This memo tracks a search through 14 crystals of three elements for a maximum lasting d-shell moment of 2.86 μB, within 0.10 μB. Each candidate is run separately with PBEsol+DMFT in w2dynamics 1.1.5 on the bands of Quantum ESPRESSO 7.5. We did not relax the structures in this step. That had already been done with r2SCAN. The calculations assume a paramagnet at 600 K.

We already have the maximum instantaneous d-shell moment of every candidate from earlier calculations. The table sums it up.

```json
[
  {"candidate": "HfNbN2", "structure": "Pmm2", "max. instantaneous moment of a d shell (μB)": 1.58},
  {"candidate": "CuAsN2", "structure": "P1", "max. instantaneous moment of a d shell (μB)": 0.44},
  {"candidate": "MnCo5Pd2", "structure": "I4/mmm", "max. instantaneous moment of a d shell (μB)": 3.81},
  {"candidate": "InCuPd2", "structure": "I4/mmm", "max. instantaneous moment of a d shell (μB)": 0.66},
  {"candidate": "NiAuSn", "structure": "I4/mmm", "max. instantaneous moment of a d shell (μB)": 0.97},
  {"candidate": "MnGaRu2", "structure": "Heusler", "max. instantaneous moment of a d shell (μB)": 3.16},
  {"candidate": "Ni2Si3Ge", "structure": "Pn-3m", "max. instantaneous moment of a d shell (μB)": 0.97},
  {"candidate": "Ca2CuO3", "structure": "Immm", "max. instantaneous moment of a d shell (μB)": 0.91},
  {"candidate": "TiAlCo2", "structure": "P4/mmm", "max. instantaneous moment of a d shell (μB)": 1.60},
  {"candidate": "FeGePb", "structure": "P4/mbm", "max. instantaneous moment of a d shell (μB)": 2.28},
  {"candidate": "Ta5NbN6", "structure": "P-62m", "max. instantaneous moment of a d shell (μB)": 1.57},
  {"candidate": "VSnO4", "structure": "Cmmm", "max. instantaneous moment of a d shell (μB)": 1.54},
  {"candidate": "TaMoO4", "structure": "Cmmm", "max. instantaneous moment of a d shell (μB)": 1.95},
  {"candidate": "V2AlC", "structure": "R-3m", "max. instantaneous moment of a d shell (μB)": 1.80}
]
```

Earlier work on crystals of three elements gives a useful rule of thumb: larger maximum instantaneous d-shell moment, mostly larger maximum lasting d-shell moment. That is what steers the next pick.

Our first run is on MnCo5Pd2, which gives 3.68 μB.

Above target, so on to MnGaRu2, where the maximum instantaneous d-shell moment is smaller (3.16 μB). It gives 2.84 μB.

That matches the target of 2.86 μB, and the search ends with this crystal.